# Looking among films that contain gallium for one with a given surface energy

Among 14 films that contain gallium, I looked for one with a surface energy of 0.88 J/m² (within 0.05 J/m²), calculating the candidates one after another with r2SCAN in the unnamed code. From earlier calculations, the mean nearest-neighbour distance of each candidate is already known:

| candidate | crystal structure | film | mean nearest-neighbour distance (Å) |
|---|---|---|---|
| Ga2In3As5(100) | Imm2 | 8.4 Å | 2.5137 |
| AlGaInAs3(10-10) | P6_3mc | 3.5 Å | 2.4313 |
| TaGaO4(001) | P2/c | 9.9 Å | 1.8915 |
| MgGaInO4(11-20) | R3m | 5.0 Å | 1.9387 |
| Ga2InAs3(100) | I-4m2 | 8.3 Å | 2.4739 |
| GaHgSbTe(11-20) | R3m | 8.9 Å | 2.6638 |
| GaIn4Bi3As2(100) | I-4m2 | 6.9 Å | 2.7336 |
| GaInBiAs(11-20) | R3m | 8.8 Å | 2.5642 |
| AlGaAsP(010) | Cm | 17.7 Å | 2.3755 |
| ThGa4Co(110) | Cmcm | 8.0 Å | 2.5185 |
| AlGa2InSb4(11-20) | R3m | 6.6 Å | 2.6746 |
| Al2Ga2GeO8(001) | C2/m | 7.6 Å | 1.8107 |
| GaAlN2(11-20) | R3m | 4.7 Å | 1.8299 |
| GaNiPdAs(100) | Pmn2_1 | 3.5 Å | 2.2978 |

In earlier results for films that contain gallium, those with a larger mean nearest-neighbour distance have mostly had a lower surface energy, and this guides the choice here. The first candidate is MgGaInO4(11-20), and its surface energy comes out at 1.39 J/m². As the result lies above the target, the search continues with GaNiPdAs(100), where the mean nearest-neighbour distance is larger at 2.2978 Å, and obtains 1.05 J/m². Following a linear estimate based on the last two results, a mean nearest-neighbour distance near 2.4774 Å should hit the target. Among the candidates left, Ga2InAs3(100) (2.4739 Å) is nearest and gives 0.64 J/m². Drawing a straight line through the two most recent results suggests a mean nearest-neighbour distance near 2.3708 Å, so the next candidate is AlGaAsP(010), with 2.3755 Å, which yields 0.88 J/m². This is the crystal we were looking for, so the search stops here.